The question is which of 11 crystals that contain indium has a band gap within 0.09 eV of 2.59 eV. MS2 calculations in GPAW 26.7.0 are done for one candidate at a time. Structural relaxation had been carried out beforehand with r2SCAN. The mean atomic mass of each candidate is already known and is listed below.

| candidate | structure | mean atomic mass (u) |
|---|---|---|
| Ga2InSbAs2 | Imm2 | 87.6 |
| In4AsP3 | Pm | 78.4 |
| AlGaIn2As2P2 | Cmm2 | 67.3 |
| Al5InN6 | P4/mmm | 27.8 |
| AlInSbAs | P3m1 | 84.6 |
| ScIn3O6 | R3 | 48.5 |
| InTe | NiAs type | 121.2 |
| Sc2Al2InN5 | Imm2 | 32.9 |
| InCu2 | P6_3/mmc | 80.6 |
| AlIn2BN4 | Pm | 40.4 |
| AlGaIn2AsN3 | P3m1 | 55.4 |

Among crystals that contain indium, a higher mean atomic mass has mostly gone together with a smaller band gap in earlier results, and the choice was made accordingly.

AlInSbAs is calculated first. Its band gap is 0.00 eV. Too low a value calls for a lower mean atomic mass. The next candidate, Al5InN6 with 27.8 u, gives 2.62 eV. The search ends here, as this crystal fits the target. In total, two runs were made.